**Screening of crystals of four elements for a target formation energy**

Sought: which of 10 crystals of four elements has a formation energy of -0.451 eV/atom, within 0.080 eV/atom. The formation energy is calculated with PBE in GPAW 26.7.0, one candidate at a time.

Earlier calculations give the following values of mean nearest-neighbour distance for the candidates.

| candidate | structure | mean nearest-neighbour distance (Å) |
|---|---|---|
| CaZrAl2O6 | R32 | 1.9535 |
| ZrTiGe2O6 | Pmm2 | 1.9552 |
| Hg2Sn2TeS3 | Pmmm | 2.8567 |
| Cs2Au2IBr5 | Fmm2 | 2.8346 |
| Na2SnTeO6 | R-3 | 2.0283 |
| TiNbPb2O6 | P4/mmm | 2.1569 |
| Na2Ga2SeS3 | Pm | 2.5074 |
| TiTa2Co8Ir | Cm | 2.5499 |
| Co2Cu4PdPt | P4mm | 2.5598 |
| ScFeBi2O6 | R3 | 2.0713 |

Previous results for crystals of four elements indicate that a larger mean nearest-neighbour distance mostly comes with a higher formation energy. Candidates were chosen with this in mind. A first calculation, for ScFeBi2O6, gives -1.746 eV/atom. The result is too low, so a crystal with a larger mean nearest-neighbour distance is taken next: Na2Ga2SeS3, with 2.5074 Å. It gives -0.547 eV/atom. A straight line through the last two results puts the target at a mean nearest-neighbour distance of about 2.5423 Å. Of those left, TiTa2Co8Ir comes nearest (2.5499 Å) and gives -0.284 eV/atom. Result of the search: no match. The mean nearest-neighbour distance of the wanted crystal is bounded by the results so far and by the search rule to the range from 2.5074 Å to 2.5499 Å. The untried candidates include no crystal in this range. The closest value, -0.547 eV/atom, was obtained for Na2Ga2SeS3.